Screening crystals that contain arsenic for a wanted formation energy

We have 10 crystals that contain arsenic and want the one whose formation energy is −1.250 eV/atom, within 0.050 eV/atom. Each candidate gets its own MS1 calculation in VASP, one after another. Each candidate's volume per atom is already known from earlier calculations, and the table below lists them:

```
candidate,structure,volume per atom (Å³)
SiSnAs2,I-42d,24.03
GeSnAs2,I-42d,24.98
In6SbAs3P2,P3m1,28.87
Be2SiSnSb2As2,P1,23.37
SiPbAs2,I-42d,25.19
Al6SbAs3P2,P3m1,23.34
MgGeAs2,I-42d,24.99
ZrAs,P6_3/mmc,20.32
ZrAs,NiAs type,20.80
GePbAs2,I-42d,26.26
```

We lean on earlier results for crystals that contain arsenic here, which show that those with a larger volume per atom mostly also have a higher formation energy.

We start with In6SbAs3P2, and its formation energy comes out as −0.194 eV/atom. We're above the target, so we pick SiSnAs2, whose volume per atom of 24.03 Å³ is smaller. That gives 0.151 eV/atom. The result for SiSnAs2 moved away from the target, against the rule of thumb, so the volume per atom isn't the whole story. Still, the search goes on. We're above the target, so we pick ZrAs (P6_3/mmc), whose volume per atom of 20.32 Å³ is smaller. That gives −1.224 eV/atom. This is the one we wanted, and the search ends after three runs.